For SnPbTeS (R3m), we searched for the pressure that brings the lattice parameter a to 4.361 Å, allowing a deviation of 0.003 Å, using PBE as implemented in the unnamed code. Runs are available at 0, 0.5, 1 and 2 GPa and at no other settings.

Beginning at 0 GPa, we find 4.388 Å. The value so far is too high. Since pressure usually shortens the lattice parameters, the next run moved to 0.5 GPa, which gave 4.374 Å. Following a straight line through the two most recent runs, we expect the target around 0.96 GPa. At 1 GPa, the nearest available setting, we obtain 4.360 Å. That result lies within the tolerance, and no further runs were needed. The search took three runs in total.